**Matching a prescribed band gap within a set of crystals that contain hafnium**

Using VASP 6.6.1 with HSE06, I determine which of 12 crystals that contain hafnium has a band gap of 1.671 eV, to within 0.200 eV, by calculating one candidate after another. All structures used here had first been relaxed with PBEsol. For every candidate I already have the mean atomic mass:

```
candidate   structure  mean atomic mass (u)
HfTiO4         I4_1md                 48.39
CaHfS3           P3m1                 62.95
HfPdSi           Pnma                104.33
Hf2GeSnO8        P2/m                 56.36
HfSiS          P4/nmm                 79.55
HfCdCuSnO6         R3                 56.91
Zr4HfWN6           Pm                 67.61
Hf3CrN4         Pm-3m                 80.44
ZrHfO4           Cmmm                 55.62
HfTiPb2O6        I4/m                 73.68
ZrHf2GeO8          Pm                 54.07
ZrHfS4          P-4m2                 66.33
```

Among crystals that contain hafnium, a higher mean atomic mass has mostly gone with a smaller band gap in earlier results. I let this guide my choice.

1. I start with Zr4HfWN6. Its band gap comes out as 0.000 eV.
2. Too low. The next candidate has a lower mean atomic mass: ZrHfO4 (55.62 u). The result is 5.330 eV.
3. I estimate with a straight line through the last two results that the target lies at a mean atomic mass of about 63.85 u. The nearest remaining candidate, CaHfS3 (62.95 u), gives 2.007 eV.
4. A straight line through the last two results puts the target at a mean atomic mass of about 63.69 u. Among the remaining candidates, ZrHfS4 comes nearest (66.33 u). It gives 1.589 eV.

This is the crystal sought. The search is complete.